The question addressed by these PBEsol calculations in GPAW is at which pressure the minimum direct gap of Al8Sb4AsP3 (R3m) equals 0.260 eV, within a tolerance of 0.008 eV. Runs can be performed at 0, 1.5, 3 and 4.5 GPa, and at no settings in between.

At 0 GPa, the first calculation gives a value of 0.351 eV.
The opening run sat at one end of the available settings, and the value it produced was too high. The remaining candidates all lie on one side, so 1.5 GPa comes next. Its result is 0.326 eV.
A linear estimate from the last two results places the target near 5.5 GPa, so the next run is at 4.5 GPa, the closest available setting. It yields 0.200 eV.
A straight line through the last two runs reaches the target at about 3.1 GPa. The nearest available setting is 3 GPa, which gives 0.265 eV.
The result lies within the tolerance, and the search is complete after four runs.